Solution sheet: work function of films that contain silicon

We look for a crystal with a work function of 3.52 eV, allowing 0.04 eV. There are 11 candidates, all films that contain silicon. The calculations use PBEsol in GPAW, one candidate at a time.

The table below gives the mean nearest-neighbour distance for each candidate. The values come from earlier calculations.

| candidate | crystal structure | film | mean nearest-neighbour distance (Å) |
|---|---|---|---|
| CaSi(001) | – | 10 Å, Ca at the surface | 2.73 |
| ZrHfCo4Si4(010) | C2/m | 5.5 Å | 2.32 |
| TiSi(010) | Cmmm | 8.2 Å | 2.63 |
| NiPdSiGe(010) | P2_1/m | 6.9 Å | 2.30 |
| Ti2SiGe(100) | Pmn2_1 | 5.5 Å | 2.48 |
| Sc2Pt3Si2(010) | Pbam | 4.3 Å | 2.52 |
| PtIrSiGe(010) | Pmn2_1 | 11.0 Å | 2.44 |
| WSiGe(010) | Cm | 9.2 Å | 2.55 |
| HfSi(001) | Pnma | 15.6 Å | 2.55 |
| TaWSi4(010) | Cmmm | 4.0 Å | 2.52 |
| VSi2(0001) | P6_422 | 4.2 Å | 2.43 |

We choose by mean nearest-neighbour distance. For films that contain silicon, a larger mean nearest-neighbour distance has mostly gone with a smaller work function. Ti2SiGe(100) is calculated first. Its work function is 4.11 eV. Too high. Next is TiSi(010), whose mean nearest-neighbour distance is larger (2.63 Å). The result is 3.66 eV. A linear estimate from the last two results gives a mean nearest-neighbour distance of about 2.68 Å. The closest remaining candidate is CaSi(001) (2.73 Å). Its result is 3.46 eV. Result: no crystal found. The runs so far and the search rule place the mean nearest-neighbour distance between 2.63 Å and 2.73 Å. No untried candidate lies in that range. The closest value came from CaSi(001), with 3.46 eV.